Biaxial strain in the (001) plane as a means of setting the band gap of AlGa2In2Sb5 (Imm2)

At which biaxial strain in the (001) plane does the band gap of AlGa2In2Sb5 (Imm2) reach 0.252 eV, within 0.010 eV? Calculations with r2SCAN in VASP 6.6.1 are used to answer this. The crystal structures had been relaxed beforehand with PBE. Calculations are available at -3, -1.5, 0 and +3 % and at no other settings.

We begin at 0 %, where the calculation yields 0.198 eV.

This is too low. Since a single run does not show in which direction to move, a second run is made at -3 %. It gives 0.289 eV.

A linear estimate from the last two results puts the target near -1.8 %. The closest setting that can be used is -1.5 %, where the result is 0.249 eV.

The target of 0.252 eV is thereby met within the tolerance, after three runs in all.